A screen of crystals that contain indium for a given band gap

The question here is which of the 11 crystals that contain indium comes to a band gap of 1.7 eV, to within 0.1 eV. Calculations are done one candidate at a time, with PBE+D3(BJ) in SIESTA. The table below lists the volume per atom of each candidate, taken from earlier calculations.

```
candidate           volume per atom (Å³)
Ga3InO6 (Cm)                      11.817
AlIn2Sb3 (I-4m2)                  33.138
LiInF4 (R-3m)                     11.793
Al3InP4 (P-43m)                   21.723
Cs2InAgCl6 (Fm-3m)                29.324
Ga3In3Sb4As2 (Cm)                 30.077
In2AgAuI2N2 (C2)                  24.576
InAuCl4 (C2/m)                    24.330
In3SbAsP (Cm)                     29.919
In2HgS4 (spinel)                  23.469
Cs2InAgF6 (Fm-3m)                 19.120
```

Among crystals that contain indium, a larger volume per atom has mostly gone with a smaller band gap in earlier results. The search used this as a guide.

The first candidate is Ga3In3Sb4As2, with a band gap of 0.0 eV. As the result falls short of the target, the next candidate has a smaller volume per atom. Cs2InAgF6 (19.120 Å³) yields 2.0 eV. Draw a straight line through the last two results. It reaches the target near a volume per atom of 20.764 Å³. The closest remaining candidate is Al3InP4 (21.723 Å³), and it gives 1.7 eV. That matches 1.7 eV closely enough, so the search stops after three runs.